Which of 8 crystals of space group R-3 that contain fluorine has an elastic constant C44 of 6 GPa, to within 1 GPa? The elastic constant C44 is calculated with PBEsol in Quantum ESPRESSO, one candidate at a time. We begin with the mean nearest-neighbour distance of each candidate, known from previous calculations and set out below.

```
candidate	mean nearest-neighbour distance (Å)
KAsF6	1.9137
ZnPdF6	1.9402
CdSnF6	2.0128
LiBiF6	2.0219
LiAsF6	1.8045
CdPtF6	1.9798
NaPF6	1.7155
NaAsF6	1.8405
```

Among crystals of space group R-3 that contain fluorine, a larger mean nearest-neighbour distance has mostly gone with a higher elastic constant C44 in earlier results, and this guides which candidate to try.

1. Starting with LiBiF6, the calculation gives 20 GPa.
2. To bring the value down, we move to KAsF6, whose mean nearest-neighbour distance of 1.9137 Å is smaller. Its result is 7 GPa.

So this is the crystal we were seeking, and no further candidates need be examined.